Selection of antimony-doped crystals by change in volume per atom

The objective is to find, among 12 antimony-doped crystals, a crystal whose change in volume per atom is 0.542 % within 0.100 %. Each candidate is calculated separately with r2SCAN in the unnamed code. The table below lists the distance to the site's neighbours of each candidate, as known from earlier calculations.

| candidate | crystal structure | defect | mean distance to neighbours (Å) |
|---|---|---|---|
| CdAg2GeTe4 | I-42m | Sb-doped, cell of 32 atoms | 2.87 |
| Ge2SnN4 | P2_1/m | Sb-doped, cell of 42 atoms | 2.02 |
| ZrSiO4 | I4_1/amd | Sb-doped, cell of 36 atoms | 1.92 |
| AlAgHg2S4 | I-42m | Sb-doped, cell of 32 atoms | 2.67 |
| Si2Ge3Sn5 | R3m | Sb-doped, cell of 30 atoms | 2.82 |
| SiGeSnN4 | Pm | Sb-doped, cell of 28 atoms | 2.02 |
| Bi2TeO2 | I4/mmm | Sb-doped, cell of 25 atoms | 3.75 |
| CdPb3Te4 | R-3m | Sb-doped, cell of 32 atoms | 3.12 |
| Bi | R-3m | Sb-doped, cell of 32 atoms | 3.32 |
| HfSiC2 | P6_3mc | Sb-doped, +0.8% biaxial strain in the (0001) plane, cell of 32 atoms | 2.17 |
| AlN | zinc blende | Sb-doped, cell of 54 atoms | 2.19 |
| Hf2SiGeO8 | I-4 | Sb-doped, cell of 60 atoms | 1.97 |

Previous results for antimony-doped crystals suggest that a larger distance to the site's neighbours is mostly accompanied by a smaller change in volume per atom. The next candidate is chosen on this basis.

The first candidate is Sb-doped Ge2SnN4, whose change in volume per atom comes out as 2.204 %. The result lies above the target, so Sb-doped CdAg2GeTe4 is taken next because of its larger distance to the site's neighbours of 2.87 Å. It gives 1.895 %. With the result too high, a candidate with a larger distance to the site's neighbours is selected, namely Sb-doped Bi at 3.32 Å. It yields -0.366 %. Drawing a straight line through the two most recent results gives a distance to the site's neighbours of roughly 3.14 Å. Among those left, Sb-doped CdPb3Te4 (3.12 Å) is nearest and yields 0.640 %. The crystal sought has thus been found after four runs.